The strain along [0001] under uniaxial stress at which the mean nearest-neighbour distance of BeO (wurtzite) equals 1.6470 Å, to within 0.0003 Å, is found by calculations in VASP with PBEsol. Only the following settings are available for calculation: -1.6, -0.8, 0, +0.8 and +1.6 %.

First run: 0 %, result 1.6459 Å.

The value so far is too low. Since stretching a crystal usually moves its atoms apart, the next run uses +0.8 %. It gives 1.6469 Å.

This meets the target 1.6470 Å within the tolerance. The search ends, having taken two runs.